# Finding the biaxial strain in the (010) plane that gives TiO2 (Pbcn) a set mean nearest-neighbour distance

Goal: a mean nearest-neighbour distance of 1.926 Å ± 0.002 Å for TiO2 (Pbcn), by varying the biaxial strain in the (010) plane. Calculations: Buckingham, LAMMPS. The calculations can be run at -3, -1.5, 0, +1.5 and +3 % and at no other setting.

The run at −3 % comes out at 1.898 Å.

Value too low. Since stretching a crystal usually moves its atoms apart, next: 0 %, giving 1.914 Å.

Not far enough yet. Further on, at +3 %, the result is 1.938 Å.

A straight line through the last two runs reaches the target near +1.5 %. The nearest available setting, +1.5 %, gives 1.925 Å.

This matches 1.926 Å within the tolerance. The search ends after four runs.